Matching a wanted Debye temperature across crystals that contain phosphorus

The task: find one of 12 crystals that contain phosphorus whose Debye temperature is 307 K, within 8 K. We calculate candidates one by one with SevenNet-l3i5 in SevenNet.

Earlier calculations give the volume per atom of each candidate. The table lists them.

```json
[
  {"candidate": "TaNb2P2C (Cm)", "volume per atom (Å³)": 14.71},
  {"candidate": "AlGa2P3 (I-4m2)", "volume per atom (Å³)": 20.80},
  {"candidate": "Al3GaSb2P2 (P-4m2)", "volume per atom (Å³)": 24.86},
  {"candidate": "Al3Ga3PN5 (P1)", "volume per atom (Å³)": 12.36},
  {"candidate": "Y2AsPO8 (I-4m2)", "volume per atom (Å³)": 13.01},
  {"candidate": "AlGa5P3N3 (Cm)", "volume per atom (Å³)": 15.50},
  {"candidate": "Mo3As2P (R32)", "volume per atom (Å³)": 15.88},
  {"candidate": "AlInBiP (P3m1)", "volume per atom (Å³)": 30.16},
  {"candidate": "SiGeP2O (P2_1)", "volume per atom (Å³)": 18.30},
  {"candidate": "NbReP (Pnma)", "volume per atom (Å³)": 14.89},
  {"candidate": "Ga3In2P5 (C2)", "volume per atom (Å³)": 22.95},
  {"candidate": "Al4Sb2AsP (R3m)", "volume per atom (Å³)": 26.03}
]
```

Among crystals that contain phosphorus, a larger volume per atom mostly goes with a lower Debye temperature, as earlier results show. This guides our next pick. Candidate one is SiGeP2O. The calculation gives 317 K. The result lies above the target. The next candidate needs a larger volume per atom. We take AlGa2P3 (20.80 Å³) and get 411 K. Against expectation, AlGa2P3 takes us further from the target. Other factors besides the volume per atom matter. We keep searching. We need a lower value, so we move to a larger volume per atom. Al3GaSb2P2 has 24.86 Å³ and gives 311 K. That matches the target of 307 K, and we stop here after three runs.